A target surface energy among films that contain tin

Using MACE at the MACE-MPA-0 level, we looked for a crystal among 10 films that contain tin whose surface energy is 0.551 J/m², within 0.040 J/m², one calculation at a time. For each candidate, the mean nearest-neighbour distance from earlier calculations is as follows:

```json
[
  {"candidate": "SnPb4S5(010)", "crystal structure": "Immm", "film": "11.6 Å", "mean nearest-neighbour distance (Å)": 2.6901},
  {"candidate": "SnPbTeSe(100)", "crystal structure": "P4/nmm", "film": "6.6 Å", "mean nearest-neighbour distance (Å)": 2.8630},
  {"candidate": "BaSn(001)", "crystal structure": "Cmcm", "film": "18.9 Å", "mean nearest-neighbour distance (Å)": 3.2969},
  {"candidate": "GeSn2N4(010)", "crystal structure": "P2_1/m", "film": "8.3 Å", "mean nearest-neighbour distance (Å)": 1.9141},
  {"candidate": "Zr2NiPtSn2(11-20)", "crystal structure": "R3m", "film": "4.4 Å", "mean nearest-neighbour distance (Å)": 2.6028},
  {"candidate": "GeSn(100)", "crystal structure": "C2/m", "film": "8.1 Å", "mean nearest-neighbour distance (Å)": 2.7049},
  {"candidate": "Mn2FeSn(100)", "crystal structure": "Ama2", "film": "4.3 Å", "mean nearest-neighbour distance (Å)": 2.5663},
  {"candidate": "AgSnTeSe(11-20)", "crystal structure": "R3m", "film": "6.3 Å", "mean nearest-neighbour distance (Å)": 2.7640},
  {"candidate": "Cu3AuSn4(10-10)", "crystal structure": "P-3m1", "film": "7.2 Å", "mean nearest-neighbour distance (Å)": 2.6174},
  {"candidate": "GeSn3(001)", "crystal structure": "C2/c", "film": "6.0 Å", "mean nearest-neighbour distance (Å)": 2.8816}
]
```

Earlier results for films that contain tin suggest that the surface energy is mostly lower where the mean nearest-neighbour distance is larger, and the search uses this as a guide.

1. The first candidate is AgSnTeSe(11-20), with a surface energy of 0.296 J/m².
2. Since the value falls short, we chose Zr2NiPtSn2(11-20), with a smaller mean nearest-neighbour distance of 2.6028 Å, and obtained 1.531 J/m².
3. From the last two runs, a linear estimate points to a mean nearest-neighbour distance of about 2.7307 Å. GeSn(100), with 2.7049 Å, is closest among the rest and yields 0.401 J/m².
4. A straight line through the last two results puts the target at a mean nearest-neighbour distance of about 2.6913 Å. Of those left, SnPb4S5(010) comes nearest (2.6901 Å), and it gives 0.103 J/m².
5. The rule of thumb fails for SnPb4S5(010), whose result moved away from the target. Clearly the mean nearest-neighbour distance is not the whole story, and the search continues. Since the value falls short, we chose Cu3AuSn4(10-10), with a smaller mean nearest-neighbour distance of 2.6174 Å, and obtained 0.567 J/m².

This is the crystal sought, so the search ends here.